# Matching a required maximum zone-centre phonon frequency without LO shift within a set of crystals of space group P3m1

Search over 10 crystals of space group P3m1 for a maximum zone-centre phonon frequency without LO shift of 340 cm⁻¹, to within 30 cm⁻¹. Calculations: PBEsol in the unnamed plane-wave code, one crystal at a time. Earlier calculations already give the mean nearest-neighbour distance of every candidate. Listed below.

```
candidate	mean nearest-neighbour distance (Å)
InAgAuSb	2.793
LiCuHBr	2.028
InAuPtSn	2.726
TaCr3CN3	2.038
TaWMoP3	2.456
MgZnHgO3	1.996
ScBN2	1.738
MgGeBiN	2.151
ZrHfRuN3	2.185
Ti2Si3C5	1.919
```

Past results for crystals of space group P3m1: where the mean nearest-neighbour distance is larger, the maximum zone-centre phonon frequency without LO shift is mostly lower. Choosing candidates on that basis. The first crystal calculated is Ti2Si3C5, giving 850 cm⁻¹. Too high, so next a crystal with a larger mean nearest-neighbour distance: TaWMoP3 (mean nearest-neighbour distance 2.456 Å), which gives 439 cm⁻¹. Going to a larger mean nearest-neighbour distance because the value is too high: InAuPtSn, mean nearest-neighbour distance 2.726 Å, result 185 cm⁻¹. No crystal found. From what has been calculated, and from the rule the search followed, a suitable crystal ought to have a mean nearest-neighbour distance somewhere between 2.456 Å and 2.726 Å. None of the candidates not yet tried sits in that interval. The nearest value obtained was that of TaWMoP3, 439 cm⁻¹.